A search was undertaken among 15 crystals of space group P2/m that contain selenium for a volume per atom of 25.849 Å³, within 0.300 Å³. Candidates are treated individually, with PET-OMat-S in UPET. The mean atomic mass of each candidate is already known and is listed in the following table.

```
candidate	mean atomic mass (u)
Mg4TeSeS2	46.0
Sn3SeS2	83.2
Ge4Te2SeS	82.1
Sn4Te2SeS	105.1
GeSnSb4Se8	93.6
ScGaSeS2	51.6
Sn3Pb5Se8	126.5
Ge2Sn4Te3Se3	103.3
NiAgSe2S2	64.8
Pb4Te2SeS	149.4
Ge2Sn4Se3S3	79.4
CaY2Se4	76.3
Pb6TeSe2S3	135.4
GaInTeSe	97.8
CdGeSn4Se3S3	82.7
```

Within crystals of space group P2/m that contain selenium, earlier results suggest that the volume per atom is mostly larger where the mean atomic mass is higher. The candidates are chosen with this in mind. The search started from GaInTeSe, for which the calculated volume per atom is 26.455 Å³. The last result is too high, so a crystal with a lower mean atomic mass was taken next: GeSnSb4Se8, with a mean atomic mass of 93.6 u. It gave 25.951 Å³. GeSnSb4Se8, with a result of 25.951 Å³, fulfils the target, and the search is complete.